This search asks at which biaxial strain in the (010) plane In3Ag3SnSb (Pm) reaches a volume per atom of 22.60 Å³, within 0.03 Å³. UPET 0.3.1 with PET-OMAD-S supplies the values. The available runs use -2.4, -1.2, 0, +1.2 and +2.4 %, and nothing lies in between.

At 0 %, the first calculation yields 22.78 Å³.

So far the value is too high. We know that stretching a crystal usually gives it more volume. This points to −2.4 % as the next setting, and it yields 22.41 Å³.

The last two runs, joined by a straight line, point to about −1.2 %. At −1.2 %, the nearest available setting, we find 22.61 Å³.

With this value inside the tolerance, no further run is needed.